## Y2Si2O7 (P2_1/c): biaxial strain in the (001) plane required for a target minimum direct gap

The biaxial strain in the (001) plane is sought at which Y2Si2O7 (P2_1/c) has a minimum direct gap of 4.99 eV, within 0.01 eV, using calculations with PBEsol in VASP 6.6.1. Runs could be performed at -2.25, -1.5, -0.75 and 0 % and at no other settings.

The search starts at −2.25 %, which gives 5.09 eV. The first run, at the extreme end of the available settings, gives a value above the target, so only the settings on one side remain. The next is −0.75 %, which gives 5.04 eV. The step moved toward the target without reaching it. Going further, to 0 %, gives 5.00 eV. With this value inside the tolerance, no further runs are needed.